Runs with PBE in SIESTA search for the pressure that brings the lattice parameter b of W3MoSi8 (C2/m) to 3.1823 Å, within 0.0030 Å. Runs are possible only at 0, 2.5, 5 and 10 GPa.

Run one: 0 GPa, giving 3.2311 Å.
Current value: too high. It is known that pressure usually shortens the lattice parameters. Accordingly, 5 GPa comes next and gives 3.2049 Å.
By a linear estimate, the target lies near 9.3 GPa. The next run uses the nearest setting, 10 GPa, and returns 3.1809 Å.
Here the search ends, since the result is within the tolerance.